For Si2CN4 (Aea2), we search for the thickness of a film with (100) faces that gives an ionisation energy of 6.624 eV, within 0.005 eV. Each run uses PBEsol in VASP 6.6.1. Only 5.5, 8.3, 11 and 13.8 Å are available as settings for the runs.

At 5.5 Å, the first calculation yields 6.479 eV. We begin at the edge of the range and get a value that is too low. This leaves one direction open, so we continue with 8.3 Å and obtain 6.564 eV. The last step goes the right way but not far enough, so we continue to 13.8 Å. It gives 6.636 eV. The target lies between the results at 8.3 Å and 13.8 Å, so we try 11 Å, which lies between them. It gives 6.623 eV. That is close enough to the target of 6.624 eV, and the search ends.